The question is which of 14 crystals of two elements has a mean nearest-neighbour distance of 2.276 Å, to within 0.020 Å. We answer it with PBEsol calculations in the unnamed code, one candidate at a time.

For every candidate, the mean atomic mass is already known and appears in the following table.

\begin{tabular}{lr}
\hline
candidate & mean atomic mass (u) \\
\hline
NbPd3 (I4/mmm) & 103.04 \\
MgF2 (fluorite) & 20.77 \\
NiRh2 (Immm) & 88.17 \\
NbNi3 (P6\_3/mmc) & 67.25 \\
Ga3Ni2 (P-3m1) & 65.31 \\
PdSi2 (fluorite) & 54.20 \\
Mn3Si (Pm-3n) & 48.22 \\
BaO (NiAs type) & 76.66 \\
YFe3 (R-3m) & 64.11 \\
LaSe (rock salt) & 108.94 \\
NbO2 (Pa-3) & 41.63 \\
FeNi (C2/c) & 57.27 \\
Ti2W (Cmcm) & 93.19 \\
Ta5Si3 (I4/mcm) & 123.63 \\
\hline
\end{tabular}

In earlier results for crystals of two elements, the mean nearest-neighbour distance is mostly larger where the mean atomic mass is higher. This guides which candidate we examine next.

1. For NbNi3, the first candidate, we obtain a mean nearest-neighbour distance of 2.493 Å.
2. This is too high, so we turn to a crystal with a lower mean atomic mass: NbO2, with 41.63 u, gives 2.056 Å.
3. The straight line through the last two results meets the target at a mean atomic mass of about 54.53 u, so PdSi2, with 54.20 u, comes next. It gives 2.491 Å.
4. The last two results place the target at a mean atomic mass of about 47.99 u on a straight line. Nearest among the remaining crystals is Mn3Si (48.22 u), which gave 2.262 Å.

The result identifies this crystal as the one sought.